# WP2 (Cmc2_1): the biaxial strain in the (100) plane that gives a wanted mean nearest-neighbour distance

Using MACE 0.3.16 and MACE-MPA-0, we sought the biaxial strain in the (100) plane at which the mean nearest-neighbour distance of WP2 (Cmc2_1) comes to 2.2395 Å, with a tolerance of 0.0020 Å. Runs are available only at -2, -1, 0, +1 and +2 %.

The first run, at 0 %, gives 2.2678 Å. So far the result is too high, and stretching a crystal usually moves its atoms apart. The search therefore moves to -1 %, with 2.2541 Å. From a straight line through the last two runs, the estimate is -2.1 %. The run at -2 %, nearest to it, gives 2.2406 Å. That matches 2.2395 Å within tolerance, so the search stops here, after three runs.